Target: a transverse speed of sound of 1.56 km/s, within 0.07 km/s. Candidates: 11 crystals that contain copper. Each is calculated with PET-OMat-S in UPET 0.3.1, one at a time.

For each candidate, the mean atomic mass is known in advance. The values are:

| candidate | structure | mean atomic mass (u) |
|---|---|---|
| Y2TiCuO6 | P2_1/m | 38.52 |
| Ti3Cu | Pm-3n | 51.79 |
| Cu3Rh | Cmmm | 73.39 |
| NiCu2 | fluorite | 61.93 |
| CuPtIr | P3m1 | 150.28 |
| CoCu3 | Pmm2 | 62.39 |
| Co3Cu | P4/mmm | 60.09 |
| InCuAuSb | P3m1 | 124.27 |
| CoCu3 | Cmmm | 62.39 |
| CeYZn2Cu2P4 | Pm | 61.08 |
| CoCu | Cm | 61.24 |

Earlier results for crystals that contain copper show that those with a higher mean atomic mass mostly have a lower transverse speed of sound. This guides the choice.

We start with Co3Cu, which gives 2.99 km/s. The result exceeds the target. We move to InCuAuSb, with a higher mean atomic mass of 124.27 u, and get 1.52 km/s. This meets the target of 1.56 km/s. The search ends here.